## A search among crystals of three elements for a chosen Debye temperature

We look among 9 crystals of three elements for one with a Debye temperature of 299.5 K, within 5.0 K. The Debye temperature is calculated with Stillinger-Weber in LAMMPS 22 Jul 2025, one candidate after another. For each candidate, the volume per atom is already known from earlier calculations, and we list it below.

```
candidate  structure  volume per atom (Å³)
HgCdTe2       P6_3mc                  33.8
ZnHg4S5          R3m                  23.9
Cd4Te3S         Pmm2                  31.5
Cd4HgS5        I-4m2                  24.9
CdZnS2         I-42d                  22.2
Hg8Te7Se        Pmm2                  33.0
Zn4Te3S           Cm                  26.1
Zn5Hg3S8          Pm                  21.7
Zn2HgTe3       I-4m2                  30.1
```

Earlier results for crystals of three elements show that those with a larger volume per atom mostly have a lower Debye temperature. We use this to guide the choice among the candidates. For Cd4Te3S, the first candidate, the calculation yields 210.6 K. Since the value is too low, we choose Cd4HgS5, which has a smaller volume per atom of 24.9 Å³. The calculation yields 298.9 K. This is close enough to the target of 299.5 K, so this is the crystal we set out to find.